# Search over pressure for a chosen minimum direct gap of YTaO4 (P-4m2)

For YTaO4 (P-4m2), the pressure is varied until the minimum direct gap reaches 4.85 eV within 0.01 eV. All runs use HSE06@PBE in GPAW. The crystal structures were relaxed beforehand with a different method, r2SCAN. The workflow accepts 0, 2.5, 5, 7.5 and 10 GPa as settings and no others.

The initial run is made at 0 GPa and gives 4.75 eV. With the first run at an end of the range and its value too low, only one direction is left to explore. The workflow continues with 2.5 GPa: 4.78 eV. From the last two runs, a linear estimate places the target at about 8.3 GPa. At 7.5 GPa, the nearest setting available, the result is 4.82 eV. The last two runs define a straight line that meets the target at about 11.2 GPa. The nearest possible setting, 10 GPa, yields 4.85 eV. This value is close enough to the target, and the search stops here.

For reference, the runs described above appear below in the order of execution.

```
pressure (GPa),minimum direct gap (eV)
0,4.75
2.5,4.78
7.5,4.82
10,4.85
```